# Finding the share of Hf replaced by Nb that sets the lattice parameter a of HfSi (Pnma)

Here the share of Hf replaced by Nb is varied until the lattice parameter a of HfSi (Pnma) lies within 0.004 Å of 6.872 Å. Every run uses PET-OMat-S and the program UPET 0.3.1. The settings at which a run can be made are 0, 6.25, 12.5 and 25 %, and none besides.

At 0 % the calculation gives 6.904 Å. The opening run, at an extreme setting, gave too high a value. That leaves settings on a single side. Next is 6.25 %, with a result of 6.886 Å. Drawing a straight line through the two most recent results, we expect the target near 11.1 %. We therefore run at 12.5 %, the closest setting to hand, and obtain 6.870 Å. We are within the tolerance, so the search is complete.